Tuning the mean nearest-neighbour distance of TaAlO4 (Cmmm) by biaxial strain in the (100) plane

Calculations with PBE in VASP are used to determine the biaxial strain in the (100) plane at which TaAlO4 (Cmmm) has a mean nearest-neighbour distance of 1.981 Å, within 0.002 Å. Runs can be carried out at -1, 0, +1 and +2 %, and at no other settings.

The search begins at 0 %, where the result is 1.961 Å.

Given that stretching a crystal usually moves its atoms apart, and that the present value is too low, the setting +1 % follows. Its result is 1.975 Å.

The direction of the last step was correct, but the target was not reached. Continuing to +2 % gives 1.985 Å.

The target 1.981 Å falls between the results for +1 % and +2 %, which are adjacent settings. Both miss the tolerance. Closest: +2 %, at 1.985 Å. A straight line between the two results crosses the target near +1.6 %.